Runs with PET-OMat-S in UPET were made to find the pressure at which Si4Ge4SnC (R3m) had a mean nearest-neighbour distance of 2.2614 Å, within 0.0050 Å. Calculations could be carried out only at 0, 3, 6 and 9 GPa.

Starting at 0 GPa, the calculated value was 2.2975 Å. Because pressure usually brings the atoms closer together, a result that was too high indicated which side to search next. The workflow ran 6 GPa and obtained 2.2483 Å. Following a straight line through the last two points, the target was expected at about 4.4 GPa. The next run, at 3 GPa, gave 2.2710 Å. No available setting met the tolerance. Settings 3 GPa and 6 GPa were neighbours whose results bracketed the target of 2.2614 Å, yet both fell outside the tolerance. The closest result, 2.2710 Å, came from 3 GPa. Linear interpolation between them placed the target at about 4.3 GPa.